## Volume per atom of TiWN2 (R-3m) as a function of pressure

The aim is to set the pressure so that TiWN2 (R-3m) reaches a volume per atom of 9.750 Å³, to within 0.008 Å³. Calculations with r2SCAN+rVV10 in VASP are used for this. Bear in mind that the runs are limited to 0, 1.5, 3 and 6 GPa.

Run one, at 1.5 GPa, returns 9.707 Å³. The result so far is too low. Physics gives a guide here: pressure lowers the volume per atom. Following it, we choose 0 GPa and obtain 9.748 Å³. The target is met, so the search finishes.